Which of 12 crystals of four elements had a band gap of 5.10 eV, within 0.20 eV? To find out, we calculated the band gap of one candidate at a time, using G0W0@PBE in VASP. All structures had been relaxed with PBEsol before we ran the calculations described here.

To guide the search, we used the mean atomic mass, which was already known for all candidates. The table below gives it.

```
candidate,structure,mean atomic mass (u)
Li3NbTe2S2,Cmm2,54.1
ScAl2InO6,P-3m1,31.0
Al3InSb2As2,Amm2,73.6
Ca2TiSiO6,P4/mmm,25.2
Al2Ga2PN3,Pm,33.3
MgZn4CdO6,P3,41.2
ZnCdTeSe,P3m1,96.1
MgCdHgSe3,P3m1,95.7
Sc2GaInN4,P2/m,41.3
MgGeSeS,R3m,52.0
Li2TaNbO6,P4/m,38.4
MgTiB2O6,R-3,19.0
```

We used a trend seen in earlier results for crystals of four elements: those with a higher mean atomic mass mostly had a smaller band gap. This guided which candidate we picked.

As the first candidate we took MgZn4CdO6. The result was 1.92 eV.

We were below the target. Following the rule of thumb, we tried Ca2TiSiO6, whose mean atomic mass of 25.2 u is lower. The result was 3.80 eV.

The result was below the target. We therefore picked MgTiB2O6, with a lower mean atomic mass of 19.0 u, and got 5.09 eV.

This crystal met the target of 5.10 eV within the tolerance, so we stopped.